Among 12 crystals of space group I-4m2, a crystal with a band gap of 2.8 eV (tolerance 0.1 eV) is sought. Candidates are calculated one after the other with optB88-vdW using SIESTA. Each candidate is listed with its mean atomic mass, which is known beforehand.

\begin{tabular}{lr}
\hline
candidate & mean atomic mass (u) \\
\hline
Sc2AsPO8 & 27 \\
ZrHfSiGeO8 & 42 \\
Zn2HgSe2S & 87 \\
In2AgAsTe2 & 111 \\
GaSn & 94 \\
Mg3Se2S & 44 \\
Al3BiSb2 & 89 \\
Zn2CdSe2S & 72 \\
SnSb & 120 \\
LaTaO4 & 64 \\
TiSnO4 & 38 \\
MgZn2Se2S & 58 \\
\hline
\end{tabular}

The choice is guided by earlier results for crystals of space group I-4m2, in which the band gap is mostly smaller where the mean atomic mass is higher.

1. The first candidate is Al3BiSb2, and its band gap comes out as 0.6 eV.
2. The value falls short of the target. Next, Mg3Se2S is chosen for its lower mean atomic mass (44 u), and 2.8 eV is obtained.

The crystal looked for is thus identified, its result matching the target of 2.8 eV.